To find the biaxial strain in the (010) plane at which Na2CaSnO4 (C2/m) has a band gap of 1.964 eV (within 0.010 eV), I ran a series of LDA calculations in CP2K. Runs are possible at -1.6, -0.8, 0, +0.8 and +1.6 % and at no other settings.

At 0 %, the calculation gives 2.113 eV.

That is too high, and a single run does not show which way to go, so the next run was at -1.6 %. It gave 2.252 eV.

Drawing a straight line through the two most recent points puts the target near +1.72 %, so the next run is at +1.6 %, the closest setting available, and it yields 1.966 eV.

The result is within the tolerance, which ends the search after three runs.